We want to find the biaxial strain in the (001) plane at which Ta2O5 (Cmmm) has an effective hole mass of 2.288 mₑ, give or take 0.007 mₑ. To find it, we run SCAN calculations in VASP 6.6.1. The crystal structures had been relaxed beforehand with PBE. The available settings are limited to -3, -1.5, 0, +1.5 and +3 %.

We start at -3 % and get 2.148 mₑ.

The value from the first run, made at one end of the range of settings, is too low. The remaining candidates all lie on one side of it. Taking -1.5 % next, we get 2.181 mₑ.

A linear estimate from the last two runs points to about +3.4 %. The nearest setting we can use is +3 %, and it gives 2.286 mₑ.

This is close enough to the target, and no further runs are needed.